I wanted the biaxial strain in the (11-20) plane at which Si2Ge3Sn3 (P3m1) has a volume per atom of 26.581 Å³, to within 0.040 Å³. To find it, I ran PBEsol in SIESTA. The only settings available for runs are -1, -0.5, 0, +0.5 and +1 %.

The first run, at +0.5 %, gives 26.945 Å³. The result so far is too high. Since stretching a crystal usually gives it more volume, I moved to −0.5 %, which gives 26.572 Å³. This lies within the tolerance, which ends the search after two runs. An interpolation between the runs puts exactly 26.581 Å³ at about −0.476 %.